Which strain along [110] under uniaxial stress gives MgCd4Te3Se2 (I-4m2) a uniaxial stress of -0.17 GPa, within 0.04 GPa? This is found by calculation, with PBEsol in VASP 6.6.1. The choice is restricted to -1.5, -0.75, +0.75 and +1.5 %.

Starting at -1.5 %, the value comes out at -0.37 GPa. The value so far is too low. Since more stretching needs more tensile stress, the next setting is -0.75 %, on the side this points to. It gives -0.19 GPa. The result is within the tolerance. The search is complete after two runs.